The minimum direct gap of Al3GaSbAs3 (Cm) as the shear strain between [001] and [010] is varied

At which shear strain between [001] and [010] does the minimum direct gap of Al3GaSbAs3 (Cm) come to 1.026 eV, within 0.007 eV? We answered this with LDA calculations in GPAW 26.7.0. Only 0, +1.5, +3 and +4.5 % are available as settings for the runs.

Starting at 0 %, we obtain 1.050 eV.

The first run, at one end of the range of settings, gave a value above the target. All remaining settings lay on one side of it. We therefore ran +1.5 % next, which gave 1.029 eV. The result is close enough to 1.026 eV, so no further runs were needed.